We look for the biaxial strain in the (100) plane that brings the mean nearest-neighbour distance of ZrSnSe2S2 (Pm) to 2.5515 Å, allowing a deviation of 0.0010 Å. Each run uses LDA in CP2K. Only the settings 0, +1.2, +2.4 and +3.6 % are available for the runs, so the answer has to be one of these.

Starting at +1.2 %, we obtain 2.5607 Å. It is known that stretching a crystal usually moves its atoms apart. Since the value so far is too high, this points the search toward 0 %, and that setting gives 2.5515 Å. That result is close enough to 2.5515 Å, and the search stops after two runs.